The task is to locate the pressure at which LaScO3 (C2/m) reaches a density of 5.65 g/cm³, with a tolerance of 0.02 g/cm³. Calculations were done with CHGNet 0.3.0 in the chgnet package. Runs are available only at 0, 3, 6, 9 and 12 GPa.

Starting at 0 GPa yields 5.39 g/cm³. So far the value is too low, and pressure raises the density. On that basis 3 GPa is next. Outcome: 5.52 g/cm³. The next setting comes from a straight line through the last two runs, which hits the target at roughly 6.0 GPa. Nearest available is 6 GPa, with 5.65 g/cm³. Since this is within tolerance, the search ends after three runs.